This entry searches for the share of P replaced by Sb at which TaNbAs2P2 (Cm) has a formation energy of −0.34 eV/atom, within 0.02 eV/atom. All runs use PBEsol in SIESTA. Runs are available only at 0, 25, 50, 75 and 100 %.

First run: 75 %, giving −0.38 eV/atom.

The value is below the target. With one run the direction is not known, so the second run is at 25 %. Result: −0.55 eV/atom.

The last step moved away from the target. A run on the other side, at 100 %, gives −0.33 eV/atom.

That is close enough to −0.34 eV/atom. Search done after three runs.